Among 10 crystals of space group C2/m, which one has a formation energy of -0.702 eV/atom, within 0.070 eV/atom? To answer this, we calculate the formation energy with PBEsol in SIESTA 5.4.2, one candidate after another.

For each candidate, the mean nearest-neighbour distance has already been calculated. We collect these values here.

```
candidate   mean nearest-neighbour distance (Å)
Mg4ZnS5                                  2.5743
Mg4ZnO5                                  2.1113
Cr2CuS4                                  2.3049
HfCdO3                                   2.0631
Ga2In2SiO8                               1.8620
Mg4ZnSe5                                 2.7111
LiCrO2                                   2.0035
CaZrAl8                                  2.7340
Ti2NbMoS8                                2.4197
Zr7NbN8                                  2.2580
```

Earlier results for crystals of space group C2/m show a pattern. Those with a larger mean nearest-neighbour distance mostly have a higher formation energy. This guides the choice of candidates.

The first candidate is Ga2In2SiO8. Its formation energy comes out as -1.937 eV/atom.

This is too low. The next candidate should have a larger mean nearest-neighbour distance. We take Cr2CuS4, with a mean nearest-neighbour distance of 2.3049 Å. It gives -0.723 eV/atom.

This meets the target. The value for Cr2CuS4 is -0.723 eV/atom, close enough to -0.702 eV/atom. The search took two runs.